## Search over strain along [0001] under uniaxial stress for a target density in Y2SeO2 (P-3m1)

Calculations with PBEsol in SIESTA were run to find the strain along [0001] under uniaxial stress that brought the density of Y2SeO2 (P-3m1) to 5.680 g/cm³ within 0.005 g/cm³. Runs were restricted to -2, -1, 0, +1 and +2 %.

The search started at 0 %, which gave 5.669 g/cm³. The last result was too low. The next setting, -2 %, was chosen on the side indicated by the fact that stretching a crystal usually lowers its density. It gave 5.721 g/cm³. The runs at -2 % and 0 % fell on either side of the target. The intermediate setting -1 % gave 5.695 g/cm³. Although 5.680 g/cm³ fell between the results for -1 % and 0 %, neither was within the tolerance, and these two settings were adjacent. The closest run was 0 %, which gave 5.669 g/cm³. By linear interpolation, the target corresponded to about -0.4 %.